The aim is to find, among 11 crystals of space group P-43m, one with a Young's modulus of 190.18 GPa, within 20.00 GPa. Candidates are calculated one after another with PET-OMAD-S in UPET. For each candidate, the mean nearest-neighbour distance is already known from previous calculations. The table lists these values.

```
candidate    mean nearest-neighbour distance (Å)
GaB3N4                                      1.65
Lu3ScAu4Sn4                                 2.82
Zn4Te3S                                     2.47
CdHg3S4                                     2.53
AlB3N4                                      1.64
Zn4TeSe3                                    2.48
Be4TeS3                                     2.16
Cd4Te3S                                     2.66
B4Sb3As                                     2.17
Ta3SiC4                                     1.97
InB3N4                                      1.71
```

Among crystals of space group P-43m, a larger mean nearest-neighbour distance mostly goes with a lower Young's modulus, according to earlier results. The search uses this as a guide.

The first calculation, for Be4TeS3, gives 129.63 GPa.

The value lies below the target, so the next candidate needs a smaller mean nearest-neighbour distance. Ta3SiC4, with 1.97 Å, gives 189.82 GPa.

This crystal is the one that was looked for, and the search ends after two runs.